Which of 12 crystals of space group I-4 has a volume per atom of 27.3 Å³, within 0.5 Å³? To answer this, candidates are calculated one after another using PBEsol in VASP 6.6.1. The mean atomic mass is already known for every candidate and is listed below.

| candidate | mean atomic mass (u) |
|---|---|
| LiSiBSe4 | 51.67 |
| SiSnPb2Sb4 | 131.03 |
| MgCu2GeTe4 | 91.80 |
| Li2AlInSe4 | 58.95 |
| Al2HgS4 | 54.68 |
| Ga2CdSe4 | 81.11 |
| ZnAlGaS4 | 41.48 |
| Gd2WSiO8 | 54.53 |
| GaInSb2N4 | 60.51 |
| MgCu2SiTe4 | 86.24 |
| ZnCd2HgTe4 | 125.15 |
| MgCu2SnTe4 | 97.56 |

Previous results show a tendency, within crystals of space group I-4, for a higher mean atomic mass to go with a larger volume per atom. This informs the order in which candidates are examined. A first calculation, for ZnAlGaS4, returns 20.4 Å³. Since the result is below the target, Ga2CdSe4 is chosen next for its higher mean atomic mass of 81.11 u. Its result is 25.3 Å³. A straight line through the two most recent results gives an estimated mean atomic mass of 97.29 u for the target. MgCu2SnTe4, whose mean atomic mass of 97.56 u is the nearest available, gives 29.3 Å³. Linear estimate from the last two results: mean atomic mass about 89.34 u. Closest remaining candidate: MgCu2GeTe4, at 91.80 u. Result: 27.9 Å³. Drawing a straight line through the two latest results gives a mean atomic mass of about 89.33 u. MgCu2SiTe4, with 86.24 u, is the nearest of those remaining and gives 27.3 Å³. That matches the target of 27.3 Å³ to within tolerance, so this crystal is the one sought, found after five runs.